Which of the films that contain tungsten has the surface energy I was after

I searched 9 films that contain tungsten for a surface energy of 2.00 J/m², with a tolerance of 0.08 J/m², calculating one candidate at a time with r2SCAN in VASP 6.6.1.

I collected the mean nearest-neighbour distance of the candidates from earlier calculations in this table:

```
candidate       crystal structure    film  mean nearest-neighbour distance (Å)
W3Mo2(010)                   Fmmm   6.7 Å                               2.6817
VWSi4(100)                   Cmmm  11.2 Å                               2.5241
Ta2WMoSi8(010)               Cmm2  12.0 Å                               2.5384
WMoN(100)                   I-4m2   4.2 Å                               2.0960
NbWSi2Ge2(100)               C2/m  12.2 Å                               2.6010
Sr2MgWO6(100)                I4/m   5.6 Å                               1.9526
TaW2Mo2(100)                 C2/m   6.5 Å                               2.6401
TaW6(10-10)                   R-3   3.4 Å                               2.5288
W5Mo(100)                    C2/m  18.9 Å                               2.7013
```

I chose the next candidate using a trend from earlier results: for films that contain tungsten, a larger mean nearest-neighbour distance mostly means a higher surface energy.

First I calculated VWSi4(100) and got 2.31 J/m².

This is too high, so a crystal with a smaller mean nearest-neighbour distance is next: WMoN(100), with 2.0960 Å. It gives 1.96 J/m².

So this crystal is the answer, after two runs.